## Which number of layers gives SnSeS (P3m1) the minimum direct gap we want?

Calculations with HSE03, run in VASP, are used here to find the number of layers that brings the minimum direct gap of SnSeS (P3m1) to 1.688 eV within 0.020 eV. The atoms sit where a prior relaxation with PBE+D3(BJ) placed them. Runs are possible at 1, 2, 3 and 5 layers, and at no other settings.

A first calculation is made at 5 layers. It returns 1.533 eV. With the first run at a limit of the range and its value too low, the remaining candidates all lie on one side. Trying 2 layers next gives 1.741 eV. With the target somewhere between the runs at 2 layers and 5 layers, a calculation at 3 layers follows and yields 1.695 eV. With that, the target of 1.688 eV is met within the tolerance after three runs.

All the runs mentioned so far appear in the table below, listed in the order in which they were made.

```
layers	minimum direct gap (eV)
5	1.533
2	1.741
3	1.695
```